**Search among crystals that contain arsenic for a wanted shear modulus**

This search went through 13 crystals that contain arsenic to find one with a shear modulus of 27.0 GPa, within 0.4 GPa, with the shear modulus obtained for each candidate in turn from GFN1-xTB calculations in tblite. The table below gives the mean nearest-neighbour distance for each candidate, taken from calculations made earlier.

```
candidate,structure,mean nearest-neighbour distance (Å)
Al6SbAs3P2,P31m,2.3919
AlGa5As3P3,Pm,2.4303
Ga3AlAs4,P-4m2,2.4685
Al5AsP4,I-4m2,2.3985
B6As2PN3,P31m,1.7239
Al3Ga3As2P4,Pmm2,2.4056
Ga3AsP2,P3m1,2.4482
Al7Ga2As6P3,Cm,2.4001
Ga5InAs3P3,Pm,2.4441
Ga7SbAs5P,R3m,2.4937
AlGa7As6N2,R3,2.2234
AlGa7As6P2,Cm,2.4483
Al5InAs2P4,Cm,2.4072
```

The choice of the next candidate followed earlier results for crystals that contain arsenic, in which a larger mean nearest-neighbour distance was mostly accompanied by a lower shear modulus. The calculation for the first candidate, Ga3AsP2, gave 35.8 GPa. Because the last result was too high, Ga7SbAs5P, with a larger mean nearest-neighbour distance of 2.4937 Å, was calculated next and gave 26.7 GPa. That result matched 27.0 GPa within the tolerance, so the search stopped after two runs.